The question is at which pressure the density of YCu (CsCl type) reaches 6.550 g/cm³, within 0.020 g/cm³. We answer it with PBEsol calculations in VASP 6.6.1. For this question, the choice is limited to 0, 1, 2, 3 and 4 GPa, since those are the only settings at which runs are possible.

A first calculation at 0 GPa returns 6.308 g/cm³. At this point the result is too low. It is known that pressure raises the density. Following that, the next run uses 1 GPa, and the value there is 6.388 g/cm³.

Drawing a straight line through the last two results, the target falls at about 3.0 GPa. The nearest setting we can use is 3 GPa. It gives 6.538 g/cm³. That meets the target within the tolerance, which ends the search after three runs.